Among 13 crystals of space group C222, we seek one whose volume per atom equals 15.01 Å³ within 0.50 Å³, evaluating the candidates one after another with PBEsol in GPAW.

Each candidate's mean atomic mass, already known, appears in the table below.

```
candidate    mean atomic mass (u)
Rb2Zn3GeAs4                 73.94
TiAl8Au3                    71.22
SrCa3Si8                    36.04
CdAuPb8                    196.70
TaNb2Ge6                    89.17
HfNb2Si6                    59.20
Si3GeC2                     30.15
Al4Ni2W3                    86.31
Nb3Si4As2                   60.10
ZrHf2O6                     60.47
Zr2HfTiO8                   44.73
Mn2TeSe                     79.11
Ti3VSi8                     34.94
```

Earlier results for crystals of space group C222 show that those with a higher mean atomic mass mostly have a larger volume per atom, and this guided the choice of candidates.

1. For the first candidate, ZrHf2O6, the calculation gives 24.76 Å³.
2. To bring the result down, we choose a crystal with a lower mean atomic mass, Si3GeC2 at 30.15 u, which gives 13.33 Å³.
3. A straight line through the last two results puts the target at a mean atomic mass of about 34.61 u. Of the remaining candidates, Ti3VSi8 comes closest (34.94 u), and it gives 13.50 Å³.
4. This is too low, so a crystal with a higher mean atomic mass comes next: Zr2HfTiO8, whose mean atomic mass is 44.73 u. It gives 13.38 Å³.
5. The result for Zr2HfTiO8 runs against the rule of thumb and away from the target, indicating that the mean atomic mass does not fully determine it. The search proceeds. To raise the result, we choose a crystal with a higher mean atomic mass, HfNb2Si6 at 59.20 u, which gives 14.85 Å³.

This is the crystal that was sought, and the search ends here.